### Selection among crystals with the rock-salt structure that contain selenium by lattice parameter a

The aim is to find, among 8 crystals with the rock-salt structure that contain selenium, a crystal whose lattice parameter a equals 5.4280 Å to within 0.0300 Å. Candidates are evaluated successively by WC calculations with SIESTA. The table below lists the previously known mean atomic mass of each candidate.

```
candidate  mean atomic mass (u)
InSe                       96.9
ZnSe                       72.2
SrSe                       83.3
GeSe                       75.8
PbSe                      143.1
ScSe                       62.0
CdSe                       95.7
SnSe                       98.8
```

As earlier results for crystals with the rock-salt structure that contain selenium show, candidates whose mean atomic mass is higher usually have a lattice parameter a that is larger as well. The search is steered by this trend. The search starts with SrSe, which gives 6.2089 Å. With the result too high, ScSe is selected for its lower mean atomic mass (62.0 u). Its calculated value is 5.4324 Å. Its result meets the target of 5.4280 Å, so this is the crystal that was looked for.